## Finding the biaxial strain in the (001) plane that gives CuBS2 (I-42d) the band gap we want

The question was at which biaxial strain in the (001) plane the band gap of CuBS2 (I-42d) reaches 2.942 eV, within 0.030 eV. I answered it with GLLB-SC calculations in GPAW 26.7.0. Relaxation of the structures was done earlier, with PBEsol. For the setting itself, the options are limited to -2.4, -1.2, 0, +1.2 and +2.4 %.

At −2.4 %, the first result was 3.348 eV. After the first result came back too high at an end of the range, the search could only go one way. −1.2 % was next in line and returned 3.212 eV. From a linear estimate through the last two runs, the target should be at about +1.2 %. At +1.2 %, the nearest available setting, the result was 2.932 eV. This lands close enough to the target of 2.942 eV, and the search ended after three runs.